The task is to determine the thickness of a film with (110) faces that brings the electron affinity of SnS2 (I-42d) to 4.860 eV within 0.006 eV. All runs use r2SCAN in VASP. Runs are available only at the following settings: 7.8, 9.7, 11.7 and 13.6 Å.

Run 1 at 11.7 Å: 4.832 eV.
Too low. To establish the direction, the next run is at 13.6 Å, which gives 4.862 eV.
The target of 4.860 eV is met within tolerance, and the search stops here.